The aim is the biaxial strain in the (001) plane at which GeSnSe2 (Pmc2_1) has an effective hole mass of 0.372 mₑ, to within 0.006 mₑ. Calculations use LDA in GPAW 26.7.0. Before these calculations, all structures had been relaxed with rev-vdW-DF2. Runs are restricted to -1.5, -0.75, 0, +0.75 and +1.5 %, and the search is confined to these settings.

The first run, at 0 %, gives 0.346 mₑ.

Since the result is too low and a single run says nothing about direction, +0.75 % is tried next. The result is 0.376 mₑ. That result is within the tolerance, and the search stops after two runs.